Among 8 crystals of four elements, which one has a minimum direct gap of 2.101 eV, within 0.200 eV? Calculations with HSE06@PBE in GPAW 26.7.0 check one candidate at a time. The crystal structures were relaxed beforehand with a different method, PBE. Each candidate's mean atomic mass is known in advance. It is given below.

```
candidate	structure	mean atomic mass (u)
Y2ZrZnO6	P2_1/c	43.0
KYZr2O6	P4/mmm	40.6
Cd4TeSe2S	Pm	95.9
Na2BiSbO4	C2	55.1
Na4MgTe2Cl2	I4/mmm	49.2
Ge8Te3Se3S2	Pmm2	79.1
Na2TaNbO6	C2	41.6
Ba4HgSnS6	P-3m1	88.4
```

We choose by mean atomic mass. For crystals of four elements, a higher mean atomic mass has mostly gone with a smaller minimum direct gap. Start with Y2ZrZnO6. The result is 5.001 eV. Too high. Next is Ge8Te3Se3S2, whose mean atomic mass is higher (79.1 u). The result is 0.705 eV. The value is too low. A lower mean atomic mass should help, so we try Na2BiSbO4 (55.1 u). It gives 2.034 eV. The result meets 2.101 eV. This is the crystal we sought, found after three runs.